### Matching a required formation energy within crystals of space group P-6m2 that contain bromine

Target: formation energy of -0.977 eV/atom (tolerance 0.060 eV/atom). Candidates: 12 crystals of space group P-6m2 that contain bromine. Method: LDA, CP2K 2026.2, one candidate per run. For each candidate, the volume per atom from earlier calculations is listed below.

<table>
<tr><th>candidate</th><th>volume per atom (Å³)</th></tr>
<tr><td>Ca2IBr3</td><td>39.26</td></tr>
<tr><td>Ga2BrN</td><td>20.29</td></tr>
<tr><td>In2BrN</td><td>24.69</td></tr>
<tr><td>MoBiBr</td><td>22.65</td></tr>
<tr><td>Mg2MoBrN2</td><td>13.75</td></tr>
<tr><td>Ca2PBr</td><td>30.05</td></tr>
<tr><td>Tl3Br2Cl</td><td>32.36</td></tr>
<tr><td>Cd3SnBr8</td><td>30.46</td></tr>
<tr><td>MoSbBr</td><td>21.42</td></tr>
<tr><td>Mg2PBr</td><td>24.48</td></tr>
<tr><td>In3Br2Cl</td><td>30.83</td></tr>
<tr><td>Cu2IBr3</td><td>25.96</td></tr>
</table>

Trend used for selection, valid for crystals of space group P-6m2 that contain bromine: a larger volume per atom usually goes with a lower formation energy, according to earlier results.

First calculated: Mg2MoBrN2, with a formation energy of -0.690 eV/atom.

Above target. A candidate with a larger volume per atom is taken: Ga2BrN, volume per atom = 20.29 Å³, giving -0.380 eV/atom.

The result for Ga2BrN moved away from the target, contrary to the rule of thumb. Volume per atom is therefore not the only factor. Since the value is above the target, Cu2IBr3 is chosen for its larger volume per atom (25.96 Å³). Result: -0.445 eV/atom.

Too high. Next candidate with a larger volume per atom: In3Br2Cl (30.83 Å³), result -0.841 eV/atom.

A straight line through the last two results puts the target at a volume per atom of about 32.50 Å³. Of the candidates left, Tl3Br2Cl comes nearest, at 32.36 Å³, and it gives -1.021 eV/atom.

The crystal sought has been found, after five runs.